The task is to find, among 15 crystals of three elements, a crystal whose shear modulus is 127 GPa within 5 GPa. Each candidate is calculated in turn with PET-MAD-S 1.6, using UPET 0.3.1. From earlier calculations, the candidates have the following volumes per atom:

| candidate | structure | volume per atom (Å³) |
|---|---|---|
| Hf4SiC3 | P6_3/mmc | 14.041 |
| CaLiMg2 | P4/mmm | 25.906 |
| Ta4CN | P312 | 13.552 |
| Ga5InP6 | P3m1 | 21.112 |
| AgAuSn2 | P-3m1 | 23.202 |
| HfTiAl4 | F-43m | 16.401 |
| TiWC | R3m | 12.499 |
| GeSnO4 | Cmmm | 10.684 |
| Pb4Se3S | Pmmm | 28.880 |
| Ta2AsP | P-6m2 | 16.518 |
| MgZn3Se4 | P-43m | 23.574 |
| Hf2Ta3C5 | R-3m | 11.614 |
| GaAg6Sn | Pmm2 | 17.931 |
| Zr4C3N | Pm-3m | 12.866 |
| BaCd2Sb2 | P-3m1 | 32.705 |

Earlier results hold a useful trend for crystals of three elements. Their shear moduli mostly fall as their volumes per atom rise, so a larger volume per atom points to a lower shear modulus, and this guides the choice. For the first candidate, Ta2AsP, the result is 105 GPa. The value falls short of the target. A crystal with a smaller volume per atom is next, Ta4CN with 13.552 Å³, and it gives 126 GPa. This crystal is the one sought, and the search ends.